### Locating the biaxial strain in the (001) plane at which CuAu (P4/mmm) attains a given minimum optical phonon frequency

We sought the biaxial strain in the (001) plane at which the minimum optical phonon frequency of CuAu (P4/mmm) reaches 141.63 cm⁻¹ to within 0.50 cm⁻¹, using EAM calculations in LAMMPS. Runs are available at 0, +0.5, +1 and +1.5 % and at no other settings.

The search started at 0 %, where the value obtained was 138.53 cm⁻¹.

The result at the limiting setting was too low, which left a single direction open for the search. The value obtained with +1 % was 144.59 cm⁻¹.

From a linear estimate through the last two runs, the target should be reached at roughly +0.51 %. At +0.5 %, the closest accessible setting, the value was 141.56 cm⁻¹.

With this value inside the tolerance, the search was concluded.

A complete record of these runs, given in the order in which they were performed, appears in the table below.

```json
[
  {"strain (%)": 0, "min. optical phonon at Γ (cm⁻¹)": 138.53},
  {"strain (%)": 1, "min. optical phonon at Γ (cm⁻¹)": 144.59},
  {"strain (%)": 0.5, "min. optical phonon at Γ (cm⁻¹)": 141.56}
]
```